This section determines, by PBE calculations in Quantum ESPRESSO 7.5, the biaxial strain in its plane that brings the band gap of GeS (single layer) to 1.872 eV with a tolerance of 0.010 eV. Calculations can be run only at the following settings: -0.75, 0, +0.75 and +1.5 %.

Run one is made at −0.75 % and gives 1.672 eV.

Next is +0.75 %, which gives 1.835 eV. It was chosen because the first run, at an extreme of the range, gave a value below the target, so only one side of the range was left to search.

The last step went the right way but not far enough, so the next run is at +1.5 %, further on. It gives 1.877 eV.

The target is reached to within tolerance, and the search ends.

If the runs are interpolated, 1.872 eV itself would be reached at about +1.411 %.